## Selecting from crystals that contain barium by elastic constant C44

Among 9 crystals that contain barium, which reaches an elastic constant C44 of 92.55 GPa to within 2.00 GPa? Calculations with SevenNet at the SevenNet-0 level, one crystal at a time, decide it. From earlier calculations, the candidates have the following formation energies:

| candidate | structure | formation energy (eV/atom) |
|---|---|---|
| BaCaSn2O6 | P4/mmm | -2.17 |
| KBa4Bi3O | I4/mcm | -1.28 |
| Ba2GaAuO4 | P4/mmm | -1.69 |
| BaSn2PbO6 | P4/mmm | -1.81 |
| Ba2Zr3PbO9 | P4/mmm | -2.98 |
| BaSrHfTiO6 | P4/nmm | -3.27 |
| BaHfFe2Si2 | P4mm | -0.40 |
| BaLaAlO4 | I4mm | -3.08 |
| Ba2LiGaO4 | P4/mmm | -2.14 |

Earlier results for crystals that contain barium show that those with a higher formation energy mostly have a lower elastic constant C44, which guides the choice. First up is Ba2LiGaO4: 21.39 GPa. Since the value is too low, we pick BaSrHfTiO6 with its lower formation energy (-3.27 eV/atom) and obtain 93.29 GPa. That is within tolerance. This crystal is the one looked for, and the search ends.